For AlAs (rock salt), the volume per atom should reach 18.6 Å³, give or take 0.1 Å³. The setting varied is the share of As replaced by P, and each run uses SevenNet-0 in SevenNet 0.13.0. Runs are available only at the following settings: 0, 25, 50, 75 and 100 %.

The first calculation is done at 50 % and comes out at 17.5 Å³.

Since the result lies below the target and one run says nothing about the trend, a second run is made at 25 %. It yields 18.1 Å³.

A linear estimate based on the last two runs suggests 4 %. Since 0 % is the nearest setting available, that is where the next run goes. It gives 18.6 Å³.

This is close enough to 18.6 Å³, so no further runs are needed.